For Fe2Ni4PdPt (Pmmm), the biaxial strain in the (001) plane is varied until the in-plane stress comes to 0.999 GPa within 0.300 GPa. Runs use LAMMPS with EAM. Each run must use one of the following settings: -2, -1, +1 and +2 %.

A first run at −1 % yields −1.512 GPa. So far the value is too low. Given that more stretching needs more tensile stress, +1 % is run next and produces 1.181 GPa. Result at +1 %: 1.181 GPa. This meets the target, and the search ends after two runs. An exact value of 0.999 GPa would lie at about +0.86 %, by interpolation.